To find the strain along [001] under uniaxial stress that brings the band gap of LiBeP (P4/nmm) to 1.42 eV (within 0.01 eV), I ran a series of LDA calculations in GPAW. The crystal structures come from a prior PBEsol relaxation. Keep in mind that I can only compute at -0.75, 0, +0.75 and +1.5 %.

At −0.75 % the first calculation gives 1.37 eV. A run at one limit of the range gave a value that is too low. The search can only move inward from there. Next comes +0.75 %, with a result of 1.45 eV.

Fitting a straight line to the last two points puts the target near +0.19 %, so I ran the closest available setting, 0 %, and got 1.41 eV. That meets the target within the tolerance, after three runs.